Among 12 crystals that contain cadmium, a crystal is sought with a shear modulus of 15.2 GPa, within a tolerance of 0.8 GPa. The shear modulus of each candidate is calculated in turn with PBE, using Quantum ESPRESSO 7.5. For each candidate, the formation energy has been determined in earlier calculations. These values are collected below.

| candidate | structure | formation energy (eV/atom) |
|---|---|---|
| Al2CdTe4 | spinel | -0.3884 |
| CdTe | wurtzite | -0.4481 |
| RbKCd2F6 | Fm-3m | -2.4252 |
| Cd5Te2S3 | I-4m2 | -0.5376 |
| Zn2Cd2TeSe3 | Pmm2 | -0.5866 |
| LiCd3 | Cu3Au type | -0.1582 |
| CdTe | rock salt | -0.2853 |
| Zn3CdO4 | P-43m | -1.2801 |
| ZnCd2Te3 | P3m1 | -0.4370 |
| MgIn4CdO8 | F-43m | -1.6061 |
| Li3Cd | Cu3Au type | -0.1707 |
| Cd4P6ICl | C2 | -0.3291 |

Among crystals that contain cadmium, a higher formation energy has in earlier results mostly gone together with a lower shear modulus. The search draws on this tendency.

1. The first candidate is Zn3CdO4, for which the shear modulus comes out as 32.0 GPa.
2. This result is too high, so a crystal with a higher formation energy is taken next: Li3Cd, with a formation energy of -0.1707 eV/atom. It gives 10.4 GPa.
3. A straight line through the last two results places the target at a formation energy of about -0.4172 eV/atom. Of the remaining candidates, ZnCd2Te3 comes closest, with -0.4370 eV/atom, and gives 15.2 GPa.

The result matches the target of 15.2 GPa, so this crystal is the one sought.